At which biaxial strain in the (001) plane does the volume per atom of Y3Si6N11 (P4bm) come to 12.42 Å³, within 0.04 Å³? I answered this with calculations using PBEsol in VASP 6.6.1. Only -1.5, 0, +1.5 and +3 % can be used as settings.

Starting at -1.5 %, I obtain 11.55 Å³. The value so far is too low. Since stretching a crystal usually gives it more volume, I moved to +1.5 %, which gave 12.14 Å³. Drawing a straight line through the two most recent results puts the target at roughly +2.9 %. The nearest setting I can use is +3 %. It gives 12.43 Å³. This is within the tolerance of the target, so I stopped the search here.